Finding the biaxial strain in the (0001) plane that gives Zn3AlInO6 (R3m) a chosen volume per atom

Our task is to find the biaxial strain in the (0001) plane at which Zn3AlInO6 (R3m) has a volume per atom of 11.50 Å³, within 0.02 Å³. Calculations with PBEsol, run in VASP 6.6.1, will answer it. The choice is restricted to -3, -2, -1 and 0 %, since these are the only settings at which a run can be made.

We begin at -3 % and obtain 11.09 Å³.

So far the value is too low. Physics gives a clear hint here: stretching a crystal usually gives it more volume. Following that hint, we move to -2 % and obtain 11.22 Å³.

Drawing a straight line through the last two results, we expect the target at roughly +0.2 %. We run at 0 %, the closest available setting, and obtain 11.49 Å³.

This meets the tolerance, and no further runs are needed.